**Selection of a crystal by mean nearest-neighbour distance from crystals of space group R-3m**

The search concerns 8 crystals of space group R-3m, of which one with a mean nearest-neighbour distance of 2.53 Å (within 0.02 Å) is wanted. Each mean nearest-neighbour distance is calculated separately with PET-OMat-S in UPET. Known values of the mean atomic mass are given for all candidates in the following table.

| candidate | mean atomic mass (u) |
|---|---|
| Lu2Al3Fe | 81.12 |
| YScAl2N4 | 30.48 |
| BaHfAs2 | 116.42 |
| CoIr | 125.58 |
| CoPd2RuSi8 | 49.79 |
| Cu5Pt | 85.47 |
| HgAsSe2 | 108.36 |
| GeSb2Te4 | 118.08 |

Among crystals of space group R-3m, a larger mean nearest-neighbour distance is mostly seen where the mean atomic mass is higher, according to earlier results. This guides the selection.

BaHfAs2 is calculated first and yields 2.90 Å.

The result exceeds the target, and a candidate with a lower mean atomic mass is therefore chosen, namely Lu2Al3Fe (81.12 u). It yields 2.80 Å.

Since the target has been exceeded, CoPd2RuSi8 is chosen for its lower mean atomic mass of 49.79 u, and it gives 2.39 Å.

The search ends without a match. The mean atomic mass of the wanted crystal is placed between 49.79 u and 81.12 u by the results so far and by the rule that guided the search. None of the candidates not yet tried lies in that range. Closest was CoPd2RuSi8, at 2.39 Å.